What strain along [001] under uniaxial stress gives Li6BrClO2 (P4/mmm) the maximum zone-centre phonon frequency without LO shift we are after

We set out to find which strain along [001] under uniaxial stress gives Li6BrClO2 (P4/mmm) a maximum zone-centre phonon frequency without LO shift of 534.74 cm⁻¹, within 0.90 cm⁻¹, by calculating with PBE in ABINIT. The choice is limited, as the calculations can be carried out only at 0, +1.2, +2.4 and +3.6 %.

We begin at 0 %, which yields 547.09 cm⁻¹.
The search began at an extreme setting, and the result came out too high. That leaves settings on one side only. Trying +1.2 % next gives 540.25 cm⁻¹.
A straight line through the last two runs reaches the target at about +2.2 %. The nearest available setting is +2.4 %, which gives 534.87 cm⁻¹.
The result is within the tolerance, so the search finishes after three runs.